### Thickness of a film with (001) faces as a control on the mean nearest-neighbour distance of Cu2S (P4_32_12)

The aim here is to find the thickness of a film with (001) faces at which Cu2S (P4_32_12) attains a mean nearest-neighbour distance of 2.161 Å, to within 0.003 Å. The mean nearest-neighbour distance is computed with PET-OMAD-S in UPET. It should be kept in mind that the calculations were restricted to 5.2, 7.8, 10.4 and 13 Å.

A first calculation at 10.4 Å gives a value of 2.216 Å.

As the result is too high and the direction of change is not yet known, a second calculation at 13 Å follows, giving 2.225 Å.

Since the value moved in the wrong direction, we turn to 7.8 Å, on the opposite side, which gives 2.199 Å.

The direction was correct, though the step was not large enough. At 5.2 Å, further on, the value is 2.162 Å.

This meets the target of 2.161 Å within the tolerance, which concludes the search after four runs.

The following table summarizes each of the runs described above, in order of execution.

```
thickness (Å)  mean nearest-neighbour distance (Å)
10.4                                         2.216
13                                           2.225
7.8                                          2.199
5.2                                          2.162
```